### Locating a crystal with a given effective hole mass among crystals of four elements

Using WC in GPAW, we calculate the effective hole mass of 10 crystals of four elements one at a time until one comes to 0.8 mₑ, within 0.1 mₑ. Structural relaxation was carried out earlier with r2SCAN and not repeated for these calculations.

Earlier calculations give the following values of minimum direct gap for the candidates.

```
candidate   structure  minimum direct gap (eV)
GeSnTeSe          R3m                    0.428
CuBSeS            P-4                    1.513
AlB2SbP2         P3m1                    0.658
LuScB2S6          R-3                    1.939
SiGeSn2O8        C2/m                    1.494
SrMg2AsP         P4mm                    1.671
MgZn2SeS2        P3m1                    1.562
GaAg2BiS4       I-42m                    0.950
MgSc4ZnO8       F-43m                    3.510
Al2Ga6AsP7       P3m1                    1.268
```

In earlier results for crystals of four elements, candidates with a larger minimum direct gap have mostly had a larger effective hole mass, which points the search in a useful direction.

1. We calculate AlB2SbP2 first and obtain 0.3 mₑ.
2. The value is below the target, so we turn to a crystal with a larger minimum direct gap. For LuScB2S6, at 1.939 eV, the result is 0.6 mₑ.
3. The result lies below the target. We therefore move to MgSc4ZnO8, with a larger minimum direct gap of 3.510 eV, and obtain 1.1 mₑ.

The search ends without a match. On the results so far and the rule guiding the search, the crystal sought should have a minimum direct gap between 1.939 eV and 3.510 eV, yet none of the untried candidates falls in that range. The closest result was that of LuScB2S6, at 0.6 mₑ.